# Which of the crystals that contain tin has the wanted formation energy

Goal: among 9 crystals that contain tin, one with a formation energy of -0.509 eV/atom, within 0.090 eV/atom. The formation energy is calculated per candidate with LDA in SIESTA.

The following table gives the volume per atom of the candidates, taken from earlier calculations.

| candidate | volume per atom (Å³) |
|---|---|
| Ge2Sn2SeS3 (Cm) | 22.06 |
| SnPb3O4 (Imma) | 18.86 |
| SnTe (rock salt) | 30.81 |
| ZnSnAsP (R3m) | 23.37 |
| SiGe2SnO8 (Cmm2) | 9.61 |
| GeSn8C7 (P3m1) | 17.13 |
| Zn2Sn3S5 (I4/mmm) | 20.69 |
| Ge3Sn2Pb4C3 (P3m1) | 22.65 |
| Mg2GeSnN4 (Pc) | 12.76 |

Among crystals that contain tin, a larger volume per atom has mostly gone with a higher formation energy in earlier results. The search uses this to choose candidates.

Starting with SnPb3O4, we get -1.378 eV/atom. The value is too low. ZnSnAsP, with a larger volume per atom of 23.37 Å³, comes next and gives -0.079 eV/atom. The last two results, joined by a straight line, point to a volume per atom near 21.88 Å³. Running Ge2Sn2SeS3, whose volume per atom of 22.06 Å³ is the nearest among those left, gives -0.453 eV/atom. The search ends with this crystal, which meets the target after three runs.